### Locating a chosen transverse speed of sound among crystals of space group Cm

We ask which of 11 crystals of space group Cm has a transverse speed of sound of 1.31 km/s, within 0.10 km/s. We compute the transverse speed of sound for one candidate at a time with MACE-MPA-0+D3(BJ) in MACE.

Earlier calculations give the mean nearest-neighbour distance of each candidate, as listed below.

```
candidate       mean nearest-neighbour distance (Å)
In6SbAs2P3                                   2.5907
LuAl2InO6                                    1.8469
Ag2HgSiTe3Se                                 2.5296
GaInAsN                                      2.1384
Ga6SbAs2P3                                   2.3956
InCdAgSe3                                    2.6055
Sc3Al4GaN8                                   1.9300
Ba2Zr3HfSn2O12                               2.1726
AlGa3O6                                      1.8637
Al6SbAs2P3                                   2.3921
Rb2KNaS6                                     2.5071
```

In earlier results for crystals of space group Cm, a larger mean nearest-neighbour distance usually accompanies a lower transverse speed of sound. Candidates are chosen with this in mind.

In6SbAs2P3 is calculated first. The result is 2.10 km/s.

This exceeds the target. The next candidate has a larger mean nearest-neighbour distance. We choose InCdAgSe3, with 2.6055 Å, which yields 1.32 km/s.

With this result inside the tolerance, the search identifies this crystal and stops.